The aim here is to find the share of Sn replaced by Zr at which SnO2 (Pa-3) attains a longitudinal speed of sound of 6.896 km/s, to within 0.060 km/s. The longitudinal speed of sound is computed with PET-OMAD-S in UPET. Calculations are available only at the following settings: 0, 25, 50, 75 and 100 %.

The first run, at 75 %, gives 7.269 km/s. As the result is too high and the direction of change is not yet known, a second calculation at 100 % follows, giving 7.915 km/s. From a linear estimate based on the last two runs, the target should lie near 61 %. A run at the nearest available setting, 50 %, gives 7.162 km/s. A linear estimate from the last two results places the target near 32 %. We therefore run at 25 %, the closest available setting, and obtain 6.924 km/s. That result is close enough to the target, so no further runs are needed. In total the search took four runs.